# Finding a target density among crystals that contain cobalt

Among 16 crystals that contain cobalt, one is sought whose density lies within 0.20 g/cm³ of 8.55 g/cm³. Candidates are calculated one after the other, using PBE in the unnamed code.

The table below gives the known mean atomic mass of every candidate.

| candidate | structure | mean atomic mass (u) |
|---|---|---|
| Co10Ag3Pd | Pm | 73 |
| MnCo3 | Cmmm | 58 |
| ScCoO3 | R-3c | 30 |
| Ta3Co2NiSi3 | P3m1 | 89 |
| Li4VMnCo2P4 | I-42m | 31 |
| Nb3CoNi7 | Cm | 68 |
| Co2Si | antifluorite | 49 |
| Co5Pd3Si2Ge2 | Pmm2 | 68 |
| Co2PdPtSiGe3 | Pm | 83 |
| Co3RuSi3Ge | R3 | 54 |
| Fe6Co6NiPt | P4mm | 67 |
| Cd4Co3 | C2/m | 89 |
| CoSO4 | Cmcm | 26 |
| Al2Tl2CoAu | R-3m | 120 |
| Al2CoRu | P4/mmm | 53 |
| Ti3Co3SiGe2 | P-62m | 55 |

Earlier results for crystals that contain cobalt show that a higher mean atomic mass mostly goes with a higher density. This guides the choice of candidates.

The first candidate is Co2Si. Its density comes out at 6.61 g/cm³.

Too low. Co10Ag3Pd is chosen next for its higher mean atomic mass of 73 u. The result is 9.41 g/cm³.

By a straight line through the last two results, the target lies at a mean atomic mass of about 66 u. Among those not yet calculated, Fe6Co6NiPt is closest, with 67 u. Its result is 9.48 g/cm³.

The run for Fe6Co6NiPt went the wrong way. The mean atomic mass evidently does not settle the outcome by itself. To bring the value down, we pick a crystal whose mean atomic mass is lower: Ti3Co3SiGe2, at 55 u. The result is 6.76 g/cm³.

This is too low. A crystal with a higher mean atomic mass is next: MnCo3, with 58 u. It gives 8.48 g/cm³.

This crystal is the match. The search took five runs.